Which share of Sn replaced by Zn puts the volume per atom of SnTe (rock salt) at 31.220 Å³, within 0.400 Å³? Calculations with PBEsol in VASP settle it. Runs are only available at 0, 25, 50, 75 and 100 %.

The first run, at 75 %, gives 24.807 Å³.

Too low. With one point the direction is unclear, so a second run at 25 % gives 29.056 Å³.

Correct direction, too small a step. Next run at 0 %: 31.132 Å³.

That meets the target of 31.220 Å³ within the tolerance, so no further runs are needed.